Sb2SeSI2 (single layer), minimum direct gap. Want 1.767 eV, within 0.010 eV. Will scan biaxial strain in its plane. PBEsol+D3(BJ) calculations in GPAW. Before these runs, all structures were relaxed with PBE+D3(BJ). Settings are limited to -3, -1.5, 0, +1.5 and +3 %. Other values cannot be run.

First calculation at 0 % gives 1.685 eV. Under the target. A second setting is needed, -3 %. Result is 1.765 eV. The result is within the tolerance. The search is finished after two runs.